Among 10 crystals of space group C2/m, the crystal with a formation energy of -0.3765 eV/atom, within 0.0500 eV/atom, was searched for by calculating candidates individually with PET-OMat-S in UPET. For reference, the previously calculated mean nearest-neighbour distance of each candidate is given in the table.

| candidate | mean nearest-neighbour distance (Å) |
|---|---|
| LuYSc8Ga2N12 | 2.2383 |
| Ni2Mo3 | 2.5505 |
| CoNi3Pt2 | 2.5505 |
| Zr2ZnAl2Ni | 2.5816 |
| Ta2Nb3C5 | 2.2293 |
| GaIn5Sb6 | 2.9796 |
| Sc2Al2InN5 | 2.1346 |
| Hf5SnN6 | 2.2247 |
| TaNb4P5 | 2.5151 |
| Al5Fe2Ni3 | 2.4584 |

The selection relied on a trend seen in earlier results for crystals of space group C2/m, in which a larger mean nearest-neighbour distance usually accompanies a higher formation energy.

Hf5SnN6 was calculated first, with a formation energy of -1.2981 eV/atom.

With the result below the target, the search moved to Zr2ZnAl2Ni, whose mean nearest-neighbour distance is larger at 2.5816 Å, and obtained -0.4437 eV/atom.

To raise the value, a candidate with a larger mean nearest-neighbour distance was selected. GaIn5Sb6, with 2.9796 Å, gave 0.0477 eV/atom.

On the basis of the results obtained so far and the rule that guided the search, the sought crystal should have a mean nearest-neighbour distance between 2.5816 Å and 2.9796 Å. None of the untried candidates falls within this range. The closest value found was that of Zr2ZnAl2Ni, at -0.4437 eV/atom.